This search looked for the biaxial strain in the (100) plane that brought the strain normal to the plane of MgZnHg3Te5 (Imm2) to 1.54 %, with a tolerance of 0.10 %, using PET-OMAD-S in UPET. Runs were possible only at the following settings: -1.5, -0.75, +0.75 and +1.5 %.

The search began at −0.75 %, which gave 0.72 %. At this point the result was too low. It is known that a crystal that is stretched in a plane usually gets thinner across it. The search therefore moved to −1.5 %, which gave 1.48 %. This value was accepted as within the tolerance, which ended the search.